**A search of crystals that contain tin by bulk modulus**

The question is which of 10 crystals that contain tin has a bulk modulus of 120.15 GPa, within 6.00 GPa. I calculated the bulk modulus for one candidate at a time, with SevenNet-0 in SevenNet 0.13.0.

From earlier calculations we have the volume per atom for each candidate:

```
candidate    structure  volume per atom (Å³)
HfSiSn2O8         Immm                  11.5
Cu5PdSn2            Pm                  14.8
In2GeSnO7           Cm                  14.4
Ge3Sn3N8           P-6                  14.9
LaLuSn6         P4/mmm                  26.8
Si2Ge3Sn          Imm2                  24.1
SiGeSn2             Pm                  28.8
Li2MgSnSe3S         Pc                  25.5
Si2Sn2Pb           R3m                  30.7
Si2GeSnO8         Amm2                   9.6
```

Earlier results tell us something about crystals that contain tin. When the volume per atom is larger, the bulk modulus is mostly lower. I relied on that.

1. I started with SiGeSn2, which gives 47.60 GPa.
2. The value is too low. Next came Si2Ge3Sn, with a smaller volume per atom of 24.1 Å³. That gives 56.24 GPa.
3. This falls short. Ge3Sn3N8 has a smaller volume per atom, 14.9 Å³, so I tried it next. It gives 119.20 GPa.

So this is the crystal that meets 120.15 GPa.